Identification among crystals of two elements of a crystal with a given band gap

The question addressed here is which of 10 crystals of two elements reaches a band gap of 2.470 eV, with a tolerance of 0.030 eV. It is answered by calculating the band gap with HSE06+D3 in VASP, candidate by candidate.

The mean atomic mass of each candidate is already known and is listed below.

```
candidate         mean atomic mass (u)
AlS (P6_3/mmc)                   29.52
GaS (P6_3/mmc)                   50.89
SnO (Cmce)                       67.35
InS (P6_3/mmc)                   73.44
Sb2Se3 (Pnma)                    96.09
AsSe2 (C2)                       77.62
HgSe (P3_221)                   139.78
HgSe (Pnma)                     139.78
ZrS3 (P2_1/m)                    46.85
HfS2 (CdI2 type)                 80.87
```

For crystals of two elements, previous results show a tendency for the band gap to be smaller where the mean atomic mass is higher. This is used to guide the search. The search begins with HgSe (Pnma), for which the calculated band gap is 2.054 eV. This lies below the target. With its lower mean atomic mass of 96.09 u, Sb2Se3 is calculated next and gives 1.423 eV. With Sb2Se3, the value departs from the target rather than approaching it, so the mean atomic mass cannot be the sole guide. The search is continued. With the value too low, AlS is chosen next for its lower mean atomic mass of 29.52 u. The calculation returns 2.466 eV. This lies within the tolerance around the target of 2.470 eV, so this crystal is the one sought. The search required three runs.